Looking through crystals that contain aluminium for a given elastic constant C11

Let's find which of 10 crystals that contain aluminium reaches an elastic constant C11 of 144.5 GPa, within 7.0 GPa. The elastic constant C11 of each candidate comes from LDA in CP2K 2026.2, one at a time. Earlier calculations give us the formation energy for each candidate. They are collected here:

| candidate | formation energy (eV/atom) |
|---|---|
| Al2Ge2Te5 (P-3m1) | -0.24 |
| AlGaInP3 (P3m1) | -0.40 |
| Al2GaAs3 (P3m1) | -0.44 |
| Al3P2N (I-4m2) | -0.78 |
| Al3CoCu (P3m1) | -0.44 |
| LaAlO3 (cubic perovskite) | -3.66 |
| Al2GaBiAs2 (P3m1) | -0.22 |
| AlIn2AsP2 (I-4m2) | -0.33 |
| AlGaIn2Sb4 (R3m) | -0.12 |
| AlCd (Fd-3m) | 0.22 |

For crystals that contain aluminium, the formation energy and the elastic constant C11 have mostly moved in opposite directions in earlier results: a higher formation energy, a lower elastic constant C11. That tells us where to look next. For the first run we take AlCd and get 55.6 GPa. Too low. We go to a lower formation energy and take Al3P2N, whose formation energy is -0.78 eV/atom. That gives 210.1 GPa. Using a straight line through the two latest results, we'd want a formation energy of about -0.36 eV/atom. Among those left, AlIn2AsP2 is nearest at -0.33 eV/atom, and its result is 128.7 GPa. A straight line through the last two results puts the target at a formation energy of about -0.42 eV/atom. Of the crystals left, AlGaInP3 comes nearest with -0.40 eV/atom, and it gives 147.5 GPa. This is close enough to the target of 144.5 GPa, so the search can stop with this crystal.